The search looks among 10 films that contain yttrium for one with an electron affinity of 1.158 eV, within 0.090 eV. Each candidate is calculated in turn with r2SCAN in VASP.

Earlier calculations provide the band gap of all candidates. They are collected in the table below.

| candidate | crystal structure | film | band gap (eV) |
|---|---|---|---|
| YSc2InN4(100) | I4/mmm | 11.6 Å | 1.351 |
| YOF(100) | P4/nmm | 9.5 Å | 4.201 |
| YSc5N6(010) | Cmmm | 13.6 Å | 0.408 |
| YCrO3(001) | Pnma | 7.8 Å | 1.271 |
| Y2O3(010) | Pccn | 12.1 Å | 2.667 |
| PaYO4(110) | I4_1/amd | 3.8 Å | 3.414 |
| YScN2(010) | C2/m | 14.9 Å | 0.459 |
| YH2Cl(11-20) | P6/mmm | 15.2 Å | 1.395 |
| YSc2In2N5(010) | Imm2 | 6.9 Å | 1.219 |
| YAsO4(001) | I4_1/a | 5.6 Å | 4.565 |

In films that contain yttrium, the band gap and the electron affinity mostly move in opposite directions, as earlier results show. Those with a larger band gap thus tend to have a smaller electron affinity. This guided the search. YSc5N6(010) is calculated first. Its electron affinity comes out as 3.534 eV. The value is too high. The search moves to a larger band gap. YOF(100), with 4.201 eV, gives 0.870 eV. By a linear estimate, the target lies at a band gap of about 3.791 eV. The nearest candidate left is PaYO4(110) (3.414 eV). It gives 2.164 eV. Of the values computed in three runs, the one for YOF(100) (0.870 eV) came closest. By those results and the search rule, the wanted crystal should have a band gap between 3.414 eV and 4.201 eV. No untried candidate falls there, so the search ends without a result.